### Searching among crystals of space group C2/m that contain nitrogen for a given Debye temperature

Among 16 crystals of space group C2/m that contain nitrogen, the aim is to find one whose Debye temperature is 702.28 K, within 20.00 K. Each candidate is calculated in turn with PET-OMat-S using UPET. The table below gives the mean atomic mass of every candidate, which is known in advance.

| candidate | mean atomic mass (u) |
|---|---|
| Zr4Hf3N7 | 71 |
| Zr5Hf2N7 | 65 |
| Zr5TiN6 | 49 |
| Zr2HfVN4 | 58 |
| ZrW3N4 | 87 |
| ScBiN2 | 70 |
| Sc5In2N7 | 39 |
| YScN2 | 40 |
| Sc4Ga3N7 | 35 |
| Hf3Nb3C2N4 | 75 |
| WMo3N4 | 66 |
| Ti4CN3 | 31 |
| ZrHf2C2N | 81 |
| Ti4CrWN6 | 43 |
| Sc4Al3N7 | 26 |
| Sc4In3N7 | 44 |

The choice is guided by a trend seen in earlier results for crystals of space group C2/m that contain nitrogen: those with a higher mean atomic mass mostly show a lower Debye temperature.

1. The search starts with ZrW3N4, whose Debye temperature comes out as 378.30 K.
2. The result is below the target. The next candidate, Ti4CrWN6, has a lower mean atomic mass of 43 u and gives 618.19 K.
3. A linear estimate places the target at a mean atomic mass of about 28 u. The nearest candidate still available is Sc4Al3N7, with 26 u, and its result is 911.57 K.
4. On a straight line through the two latest results, the target corresponds to a mean atomic mass near 38 u. Next is Sc5In2N7, the closest of those left at 39 u. It gives 670.85 K.
5. A straight line through the last two results puts the target at a mean atomic mass of about 37 u. Among the crystals left, Sc4Ga3N7 comes nearest, at 35 u, and gives 689.54 K.

Since the value is within the tolerance, this crystal is the answer, and no further crystals need to be checked.